Among 13 crystals of space group P-3m1, one is to be found whose mean nearest-neighbour distance equals 2.055 Å within a tolerance of 0.040 Å. The candidates are calculated one after another, with revPBE in SIESTA.

Below, each candidate is listed together with its known mean atomic mass.

| candidate | mean atomic mass (u) |
|---|---|
| Al2Ni | 37.6 |
| CrMoN2 | 44.0 |
| In3CuAu2Sn6 | 126.2 |
| YSc2N3 | 36.8 |
| Ca2MgNi3H9 | 19.3 |
| VMoC2 | 42.7 |
| Si2Ge | 42.9 |
| Li2ScAlO4 | 18.7 |
| VWC2 | 64.7 |
| CuAu2Pd3Sn6 | 124.1 |
| Ni7IrSi4 | 59.6 |
| Si2C | 22.7 |
| CoNi7Si4 | 48.5 |

Earlier results for crystals of space group P-3m1 show that those with a higher mean atomic mass mostly have a larger mean nearest-neighbour distance. This is used to guide the choice of the next candidate. The first candidate chosen is VWC2. Its mean nearest-neighbour distance is calculated as 2.161 Å. This is too high, so a crystal with a lower mean atomic mass is taken next: CoNi7Si4, whose mean atomic mass is 48.5 u. It gives 2.354 Å. For CoNi7Si4, the value departs from the target instead of approaching it, which shows that the mean atomic mass is not the only factor. The search goes on. As the result is too high, Li2ScAlO4 is taken next, its mean atomic mass of 18.7 u being lower. The calculation gives 1.863 Å. From a linear estimate based on the last two results, the target should be met at a mean atomic mass near 30.4 u. The closest candidate left is YSc2N3, with 36.8 u, for which 2.323 Å is obtained. A straight-line estimate gives a mean atomic mass of approximately 26.3 u for the target. Of the candidates left, Si2C lies nearest, at 22.7 u, and a value of 2.024 Å is found. This crystal meets the target within the tolerance, and no further candidates are examined after five runs.